Here it is shown how one of 15 crystals of space group P6_3/mmc that contain carbon can be found with a mean nearest-neighbour distance within 0.010 Å of 2.426 Å. Each calculation is made with r2SCAN+SOC in the unnamed code and covers a single candidate.

For all candidates, the mean atomic mass is known in advance. It is given in the table below.

<table>
<tr><th>candidate</th><th>mean atomic mass (u)</th></tr>
<tr><td>Hf3AlC2</td><td>97.75</td></tr>
<tr><td>Hf2GaC</td><td>109.68</td></tr>
<tr><td>Nb2InC</td><td>78.16</td></tr>
<tr><td>Nb2GaC</td><td>66.89</td></tr>
<tr><td>Ti3AlC2</td><td>32.43</td></tr>
<tr><td>Ti3Al3C5</td><td>25.87</td></tr>
<tr><td>Hf3Al3C5</td><td>61.50</td></tr>
<tr><td>GaMo2C</td><td>68.41</td></tr>
<tr><td>Zr3Al3C5</td><td>37.70</td></tr>
<tr><td>Zr2GaC</td><td>66.05</td></tr>
<tr><td>MoC</td><td>53.98</td></tr>
<tr><td>Nb2AlC</td><td>56.20</td></tr>
<tr><td>Sc2GaC</td><td>42.91</td></tr>
<tr><td>Nb2GeC</td><td>67.61</td></tr>
<tr><td>Nb3AlC2</td><td>54.95</td></tr>
</table>

From earlier results it is known that, for crystals of space group P6_3/mmc that contain carbon, the mean nearest-neighbour distance is mostly larger when the mean atomic mass is higher. This rule, which is limited to crystals of space group P6_3/mmc that contain carbon, is followed here.

First, Nb3AlC2 is calculated, and a value of 2.306 Å is found. A higher mean atomic mass should bring the value up, so Nb2InC is chosen, with 78.16 u. Its result is 2.401 Å. The value is too low. The next candidate is therefore Hf3AlC2, whose mean atomic mass of 97.75 u is higher, and 2.379 Å is found for it. The rule of thumb does not hold for Hf3AlC2: its result has moved away from the target. Other factors besides mean atomic mass must play a part, and the search is continued. A higher mean atomic mass should bring the value up, so Hf2GaC is chosen, with 109.68 u. Its result is 2.429 Å. The crystal that was sought has thus been found.